Target: density of CsHgF3 (cubic perovskite) equal to 6.629 g/cm³ within 0.010 g/cm³, varying biaxial strain in the (001) plane. Method PBE+D3(BJ), code SIESTA. The setting can only take the values -1, 0, +1 and +2 %.

A first run at +2 % yields 6.544 g/cm³.

The last value is too low, and stretching a crystal usually lowers its density. The next setting is therefore 0 %, with a result of 6.714 g/cm³.

From a linear estimate the target lies at about +1.0 %, so next is +1 %, the closest available. It gives 6.630 g/cm³.

This meets the target within the tolerance. Total: three runs.